Search among crystals that contain tungsten for a given maximum zone-centre phonon frequency without LO shift

Among 9 crystals that contain tungsten, the workflow seeks one with a maximum zone-centre phonon frequency without LO shift within 20.00 cm⁻¹ of 222.39 cm⁻¹, calculating the maximum zone-centre phonon frequency without LO shift with LDA in SIESTA for one candidate at a time.

From earlier calculations, the candidates have the following values of volume per atom:

| candidate | structure | volume per atom (Å³) |
|---|---|---|
| Ta3W | Fm-3m | 16.64 |
| WO2 | R3m | 10.87 |
| SrW2O6 | C2/m | 13.48 |
| ZrWS4 | P-6m2 | 18.64 |
| TaCo6W | P-6m2 | 11.06 |
| WSnTe4 | P-6m2 | 26.86 |
| WMoS4 | P-6m2 | 16.86 |
| WTe2 | P6_3/mmc | 24.28 |
| ReW2O9 | Cmmm | 13.28 |

Among crystals that contain tungsten, earlier results show that a larger volume per atom mostly goes with a lower maximum zone-centre phonon frequency without LO shift. This guides the choice of candidates.

WMoS4 comes first and gives 474.25 cm⁻¹. This is too high, so the next candidate has a larger volume per atom: ZrWS4, with 18.64 Å³. It gives 417.80 cm⁻¹. Linear estimate: volume per atom of about 24.80 Å³. Nearest remaining candidate: WTe2 (24.28 Å³), giving 244.00 cm⁻¹. The linear estimate from the last two results is a volume per atom of about 24.98 Å³. The closest candidate left is WSnTe4, at 26.86 Å³, which gives 232.20 cm⁻¹. The crystal therefore meets the target 222.39 cm⁻¹, which completes the search.